We search 11 crystals that contain potassium for one with a minimum direct gap of 2.46 eV within 0.05 eV, calculating the minimum direct gap with PBE in FLEUR for one candidate at a time. We use crystal structures that were previously relaxed with r2SCAN.

We list the known mean atomic mass of all candidates below.

| candidate | mean atomic mass (u) |
|---|---|
| K2S (antifluorite) | 37 |
| KNaSe (half-Heusler) | 47 |
| KScSn2O6 (P4/mmm) | 42 |
| K3Sb (Fm-3m) | 60 |
| KInS2 (R-3m) | 55 |
| K2Te (antifluorite) | 69 |
| KAgBr2 (P-3m1) | 77 |
| KF (rock salt) | 29 |
| KLaHfTiO6 (F-43m) | 50 |
| RbKH2 (P4/mmm) | 32 |
| KNbO3 (R3m) | 36 |

In earlier results for crystals that contain potassium, the minimum direct gap is mostly smaller where the mean atomic mass is higher. This guides which candidate we examine next. For K2Te, the first candidate, we obtain a minimum direct gap of 2.23 eV. The value falls short of the target, and we choose K3Sb, whose mean atomic mass is lower at 60 u. It gives 0.80 eV. The calculation for K3Sb runs against the rule of thumb and moves away from the target, so factors besides mean atomic mass play a role. We continue. To bring the value up, we select KScSn2O6, whose mean atomic mass of 42 u is lower, and obtain 2.45 eV. This crystal therefore matches the target of 2.46 eV, and the search stops after three runs.